Which of 12 crystals that contain phosphorus has a density of 4.16 g/cm³, within 0.09 g/cm³? The density is calculated with GFN1-xTB in tblite, one candidate at a time.

Known values of the mean atomic mass for all candidates:

| candidate | structure | mean atomic mass (u) |
|---|---|---|
| Al5GaAs3P2N | Cm | 42.11 |
| In5As3P2 | Imm2 | 86.08 |
| Ga3In2P5 | I-4m2 | 59.37 |
| Al3GaAsP3 | Cm | 39.81 |
| Ga5SbAs4P2 | R3 | 69.33 |
| AlIn5AsP5 | P3m1 | 69.24 |
| Ga5As4P | R3m | 67.93 |
| Al3GaP4 | Cm | 34.32 |
| InB7P8 | Pmm2 | 27.39 |
| In4AsP3 | P-43m | 78.39 |
| InP | zinc blende | 72.90 |
| AlIn4P5 | R3m | 64.11 |

For crystals that contain phosphorus, earlier results link a higher mean atomic mass to a higher density in most cases. The choice of the next candidate follows this trend.

1. The first candidate is Al5GaAs3P2N, with a density of 3.48 g/cm³.
2. Too low, so the search moves to a higher mean atomic mass. The choice is Ga3In2P5, with 59.37 u, which gives 4.16 g/cm³.

This is the crystal that was looked for, and the search stops here.